Among 15 crystals that contain selenium, a band gap of 0.6 eV (tolerance 0.1 eV) is sought. Each candidate is calculated in turn with PBEsol using Quantum ESPRESSO. Previously calculated formation energy for each candidate:

| candidate | formation energy (eV/atom) |
|---|---|
| Cd4PbTe4Se (R3m) | -0.3281 |
| Rb2Se (antifluorite) | -1.0580 |
| CsAlSe2 (Fd-3m) | -0.8138 |
| Nb2Pd3Se8 (Pbam) | -0.6376 |
| MnHgSeS (R3m) | -0.3850 |
| CrCoTeSe (P3m1) | -0.0609 |
| AlGaIn2Se6 (R3) | -0.5264 |
| V2MoSe6 (P4_2/mnm) | -0.4816 |
| HgSe (wurtzite) | -0.2026 |
| Mg3ZnSe4 (P3m1) | -1.0631 |
| SnPb7Se4S4 (Cmmm) | -0.5255 |
| Zn5PbSe4S2 (Cm) | -0.5916 |
| SnPb3Se4 (Pm-3m) | -0.5046 |
| Sn4SeSO6 (R3m) | -1.2553 |
| BaLi4Se2I2 (P4/mmm) | -1.3729 |

In earlier results for crystals that contain selenium, the band gap is mostly smaller when the formation energy is higher. This is used to choose the next candidate.

For V2MoSe6, the first candidate, the band gap comes out as 0.0 eV.

The result falls short of the target. Next is a crystal with a lower formation energy, CsAlSe2 (-0.8138 eV/atom), which gives 0.5 eV.

It matches the target of 0.6 eV. Search complete after two runs.